The question was which of 16 crystals that contain antimony has a volume per atom of 27.874 Å³, within 0.800 Å³. We calculated the volume per atom for one candidate at a time with MACE-MPA-0 in MACE 0.3.16. The table below gives the known mean atomic mass of each candidate.

| candidate | mean atomic mass (u) |
|---|---|
| MgSnSb2 (Ima2) | 96.6 |
| LaRu2SbO6 (R3) | 55.9 |
| Al2In3SbAs4 (R3m) | 82.0 |
| Al3InSb4 (Pmm2) | 85.4 |
| Li2NbSbO6 (P4/mmm) | 32.5 |
| Al4Bi2SbAs (P-4m2) | 90.3 |
| K2La2BiSb (Imm2) | 114.5 |
| InNi2Sb (P2_1) | 88.5 |
| Ga5Sb4N (Imm2) | 85.0 |
| Nb2Cd3Sb4 (P-43m) | 112.2 |
| GaIn3Au3Sb (R3m) | 140.9 |
| Al2In4B2Sb3As5 (Amm2) | 79.7 |
| Li2PbSb2O7 (I4/mmm) | 48.0 |
| Sr2YSbO6 (I4/m) | 48.2 |
| Eu3Sb5O12 (I-43m) | 62.8 |
| AlIn2Sb2N (P3m1) | 85.7 |

The choice followed earlier results for crystals that contain antimony, in which a higher mean atomic mass was mostly accompanied by a larger volume per atom.

For Eu3Sb5O12, the first candidate, the result was 16.612 Å³. Since the result was too low, we chose MgSnSb2, with a higher mean atomic mass (96.6 u). Its result was 27.810 Å³. MgSnSb2 gave 27.810 Å³, which met the target. That was two runs in total.